## InAg6Sn (P4/mmm): share of Ag replaced by Au required for a given volume per atom

Task: find the share of Ag replaced by Au that brings the volume per atom of InAg6Sn (P4/mmm) to 17.884 Å³ (tolerance 0.010 Å³). Method: LDA, program: SIESTA 5.4.2. Runs can be carried out at 0, 16.7, 41.7, 91.7 and 100 % and at no other setting.

The search begins at 16.7 %, where the value is 17.553 Å³.

Too low, direction unknown. Second run at 41.7 %: 17.645 Å³.

The last step went the right way but not far enough, so the next run is at 91.7 %, further on. It gives 17.856 Å³.

Fitting a straight line to the last two runs gives roughly 98.3 %. The closest setting is 100 %, where the value is 17.888 Å³.

The result lies within the tolerance, and the search stops here, after four runs.